## Screening crystals that contain thallium by c-axis thermal expansion coefficient at 300 K

We looked for a crystal among 8 crystals that contain thallium whose c-axis thermal expansion coefficient at 300 K is 32.50 ×10⁻⁶/K, within 0.90 ×10⁻⁶/K, calculating one candidate at a time using PET-OMAD-S in UPET. Previous calculations already provide the shear modulus for all candidates. They are collected in the table.

| candidate | structure | shear modulus (GPa) |
|---|---|---|
| InTlS2 | R-3m | 24.4 |
| LuTlTe2 | R-3m | 17.0 |
| KTlO2 | R-3m | 33.3 |
| GaTlAsP | R3m | 29.9 |
| InTlTe2 | I4/mcm | 12.9 |
| NaTlO2 | R-3m | 39.0 |
| LuTlS2 | R-3m | 18.3 |
| LuTlSe2 | R-3m | 19.1 |

For crystals that contain thallium, previous calculations suggest a simple rule: where the shear modulus is higher, the c-axis thermal expansion coefficient at 300 K is mostly larger. The next candidate is picked accordingly. The search begins with InTlTe2, which gives 22.71 ×10⁻⁶/K. The result lies below the target. We therefore moved to a higher shear modulus and tried LuTlSe2 (19.1 GPa), which gives -3.23 ×10⁻⁶/K. The result for LuTlSe2 moved away from the target, against the rule of thumb, so the shear modulus is not all that matters. The search continues. Since the value is too low, the next candidate should have a higher shear modulus. That is NaTlO2, at 39.0 GPa, and it yields 32.75 ×10⁻⁶/K. The search is finished: this is the crystal that was sought, found after three runs.